## Crystals that contain barium screened by transverse speed of sound

Question: which of the 13 crystals that contain barium has a transverse speed of sound of 2.271 km/s, within 0.090 km/s? The transverse speed of sound is calculated with PBEsol in the unnamed code, one candidate at a time. The volume per atom of each candidate is known from earlier calculations:

```
candidate      structure  volume per atom (Å³)
BaSrTi2O6          Fm-3m                12.161
Ba2Ag2BiAs         P-3m1                29.414
Ba2ZrGeO6           Amm2                13.544
BaS            rock salt                31.732
Ba2SrCaAg4Bi4       C2/m                29.443
BaCd2P2            P-3m1                24.678
BaBi               P-6m2                43.886
BaHfZn2           P4/mmm                22.595
Ba2TiPbO6          Fm-3m                13.945
BaNa2SiS4          I-42m                23.985
BaMgAgGe2          I-4m2                22.867
Ba2TiFeO6         P4/mmm                12.111
BaSrTa2O6         P4/mmm                13.222
```

In earlier results for crystals that contain barium, the transverse speed of sound is mostly lower where the volume per atom is larger. This is used to select among the candidates. Starting with Ba2ZrGeO6, the transverse speed of sound comes out as 3.494 km/s. The result exceeds the target. Next: BaCd2P2, whose volume per atom is larger (24.678 Å³). Result: 2.475 km/s. The linear estimate for the volume per atom is about 26.907 Å³, and of the remaining candidates Ba2Ag2BiAs comes nearest, with 29.414 Å³. It gives 1.903 km/s. Result: no crystal found. From the results so far and the rule that guided the search, the wanted crystal should have a volume per atom between 24.678 Å³ and 29.414 Å³. No untried candidate lies in this interval. Closest result: BaCd2P2, with 2.475 km/s.